Target: a formation energy of −2.8911 eV/atom, within 0.1000 eV/atom. Candidates: 11 crystals of three elements. Method: MACE-MPA-0 in MACE 0.3.16, one candidate per run. Earlier calculations give the mean nearest-neighbour distance of each candidate:

| candidate | structure | mean nearest-neighbour distance (Å) |
|---|---|---|
| HfNb3O8 | Imm2 | 2.0345 |
| ScNO4 | I4_1/amd | 1.5171 |
| Si5Ge6Pb | P3m1 | 2.4510 |
| TaNbAl6 | Cmmm | 2.6647 |
| Si2Ge3Sn | Imm2 | 2.4520 |
| AlCuRu2 | Pmn2_1 | 2.6414 |
| BaMgGa4 | Pmmm | 2.7407 |
| NaGaO2 | P4/mmm | 2.0704 |
| CoNiCu2 | Pmmm | 2.4858 |
| LaNi2As2 | P4/nmm | 2.5727 |
| La3Sb5O12 | I-43m | 2.0664 |

The choice follows a trend from earlier results for crystals of three elements: where the mean nearest-neighbour distance is larger, the formation energy is mostly higher.

First, BaMgGa4: the formation energy is −0.2433 eV/atom.

Too high, so a crystal with a smaller mean nearest-neighbour distance is tried: HfNb3O8, at 2.0345 Å, which gives −2.8487 eV/atom.

It meets the target within the tolerance. The search ends after two runs.